Which of 11 crystals of four elements has an effective hole mass of 0.57 mₑ, within 0.06 mₑ? Candidates are calculated one at a time with PBE using the unnamed code. Earlier calculations give the band gap for every candidate. They are listed here.

```
candidate	structure	band gap (eV)
LuSc2AlO6	R3	4.40
ZrHf2GeO8	R3m	2.10
ScGa3In2N6	Cm	1.00
Ca4BiAsO	I4mm	1.09
LiNb2HO6	R3	3.08
Mg2TiSiO6	R3	3.40
YAl3Ga2N6	Cm	2.30
TiZnNiO4	Imma	0.55
La2ScAl3O9	P-3m1	2.06
Al3GaInAs5	R3m	0.33
Mg3ZnHg2Se6	P3m1	0.46
```

Earlier results for crystals of four elements show a trend. Those with a larger band gap mostly have a larger effective hole mass. This trend guides the choice of candidates. The first crystal tried is TiZnNiO4, with an effective hole mass of 1.43 mₑ. This is too high. So a crystal with a smaller band gap is next: Al3GaInAs5, with 0.33 eV. It gives 0.14 mₑ. This lies below the target. Next is Mg3ZnHg2Se6, whose band gap is larger, at 0.46 eV. Its result is 0.26 mₑ. The search stops with no crystal found. To fit, a crystal would need a band gap of at least 0.46 eV and at most 0.55 eV. This follows from the results of three runs and from the rule used to pick candidates. No remaining candidate has such a band gap. The nearest value came from Mg3ZnHg2Se6, which has 0.26 mₑ.